Searching crystals that contain zinc for a target band gap

Among 15 crystals that contain zinc, we seek one whose band gap is 1.4 eV within 0.1 eV, calculating candidates one by one with LDA in VASP 6.6.1.

Earlier calculations give the mean nearest-neighbour distance of each candidate, listed in the table below.

```
candidate             mean nearest-neighbour distance (Å)
NaZnAs (P4/nmm)                                     2.684
Zn2AlInO5 (P6_3/mmc)                                1.930
Cu2ZnSnSe4 (I-42m)                                  2.396
Zn4CdGeO6 (R3)                                      1.936
Zn6WO8 (Fm-3m)                                      2.072
ZnAlInS4 (I-4)                                      2.293
ZnPd (CsCl type)                                    2.588
ZnPbTeSe (P3m1)                                     2.632
Zn5HgS6 (P3m1)                                      2.309
ZnNiPt2 (C2/m)                                      2.606
RbZn2Al2 (I4/mmm)                                   2.770
ZnCd2Te2S (Imm2)                                    2.571
Zn2CdS3 (P3m1)                                      2.325
Zn4CdSnO6 (R3)                                      1.991
ZnCu2SiTe4 (I-42m)                                  2.525
```

Earlier results for crystals that contain zinc show that those with a larger mean nearest-neighbour distance mostly have a smaller band gap, and this guides the choice of candidates.

ZnPbTeSe comes first and gives 0.3 eV.

Since the result falls short of the target, the next choice is ZnAlInS4, whose mean nearest-neighbour distance of 2.293 Å is smaller. It yields 2.2 eV.

A linear estimate from the last two results places the target near a mean nearest-neighbour distance of 2.436 Å. The closest remaining candidate is Cu2ZnSnSe4 (2.396 Å), which yields 0.0 eV.

The last two results, taken along a straight line, suggest a mean nearest-neighbour distance of roughly 2.330 Å. Among the candidates left, Zn2CdS3 with 2.325 Å is the closest match and gives 1.4 eV.

This is the crystal that matches 1.4 eV, found after four runs.